### Biaxial strain in the (001) plane needed for the target maximum zone-centre phonon frequency without LO shift of Ti2ZnPd (P4/mmm)

Goal: the biaxial strain in the (001) plane at which the maximum zone-centre phonon frequency without LO shift of Ti2ZnPd (P4/mmm) reaches 250.64 cm⁻¹, within 0.90 cm⁻¹. Calculations with PBEsol in VASP 6.6.1 answer this. At present, runs can be done only at -3, -2, -1 and 0 %.

At 0 %, the first run gives 256.14 cm⁻¹. Since the first run, at an extreme setting, came out too high, settings on only one side are left. Next: -2 %, giving 248.53 cm⁻¹. By a straight line through the last two points, the target lies near -1.4 %. At -1 %, the closest available, the result is 252.85 cm⁻¹. Outcome: no suitable setting. The results for the neighbours -2 % and -1 % enclose 250.64 cm⁻¹, both outside the tolerance. -2 % is closest, giving 248.53 cm⁻¹. The line through both results meets the target at roughly -1.5 %.